Picking a crystal by its maximum zone-centre phonon frequency without LO shift from among crystals of three elements

Among 8 crystals of three elements, I looked for a maximum zone-centre phonon frequency without LO shift of 475.90 cm⁻¹ to within 20.00 cm⁻¹, calculating one candidate at a time with LDA in GPAW.

I started from earlier calculations, which provide the volume per atom of every candidate, as listed below.

| candidate | volume per atom (Å³) |
|---|---|
| Cd2SeS (P4/mmm) | 20.23 |
| LiZnP (half-Heusler) | 14.69 |
| InB3P4 (I-42m) | 14.01 |
| TaMoC2 (P-6m2) | 10.48 |
| Al2SeS (R3m) | 22.29 |
| HfAg3C (Pm-3m) | 15.32 |
| CsCdF3 (cubic perovskite) | 16.76 |
| CaCd2As2 (P-3m1) | 22.53 |

Earlier results for crystals of three elements show that those with a larger volume per atom mostly have a lower maximum zone-centre phonon frequency without LO shift, and I used this to guide my choice.

I started with InB3P4, which gives 737.65 cm⁻¹.

The result is above the target, so I picked Cd2SeS, whose volume per atom is larger at 20.23 Å³. It gives 209.80 cm⁻¹.

The linear estimate from the last two results is a volume per atom of about 17.09 Å³. CsCdF3, with 16.76 Å³, is nearest among those left and gives 411.80 cm⁻¹.

Drawing a straight line through the last two results, I expect the target near a volume per atom of 15.66 Å³. The closest candidate left is HfAg3C, at 15.32 Å³, which gives 468.45 cm⁻¹.

This is the crystal I was looking for, and the search ends after four runs.